Among 10 crystals that contain palladium, we look for one with a density of 7.930 g/cm³ within 0.200 g/cm³, calculating the density with PET-OMat-S in UPET for one candidate at a time. We start from the known mean atomic mass of the candidates, listed below.

| candidate | mean atomic mass (u) |
|---|---|
| MnFe3Pd2Pt2 (P4mm) | 103.18 |
| Zr2TiPdSi4 (Pm) | 56.13 |
| InNiAuPd (P3m1) | 119.23 |
| Ni2PdPtSi3Ge (Pm) | 71.97 |
| Li2PdP2O7 (Imma) | 24.52 |
| FeCoNiPd (Pmmm) | 69.97 |
| MnFeCoPd (Pmmm) | 69.03 |
| PdPt2Te3 (Cmc2_1) | 146.56 |
| PdIrSiGe (Pm) | 99.84 |
| Ti4Pd7Ge6 (Im-3m) | 80.72 |

Among crystals that contain palladium, a higher mean atomic mass mostly goes with a higher density, according to earlier results. The search uses this to pick the next candidate. The search starts at PdIrSiGe, whose density is 10.689 g/cm³. The result is too high. A lower mean atomic mass points to MnFeCoPd, with 69.03 u, and the calculation gives 8.577 g/cm³. From a linear estimate through the last two results, the target lies at a mean atomic mass of about 59.59 u. The closest remaining crystal, Zr2TiPdSi4 (56.13 u), gives 5.708 g/cm³. None of the untried candidates has a mean atomic mass between 56.13 u and 69.03 u, the range in which the results so far and the search rule place the wanted crystal. The search therefore ends after three runs without finding it. The closest value belongs to MnFeCoPd, at 8.577 g/cm³.